Calculations with UPET 0.3.1 at the PET-OMat-S+D3(BJ) level are used to find the biaxial strain in the (0001) plane at which Cd2PI (R3m) has a density of 5.13 g/cm³ ± 0.01 g/cm³. No runs are provided outside the set -1.5, -1, -0.5 and 0 %.

Run 1: 0 %, result 5.09 g/cm³.

Value so far: too low. Physically, stretching a crystal usually lowers its density. The search therefore moves to -0.5 %, with the result 5.13 g/cm³. This is within the tolerance, and the search ends.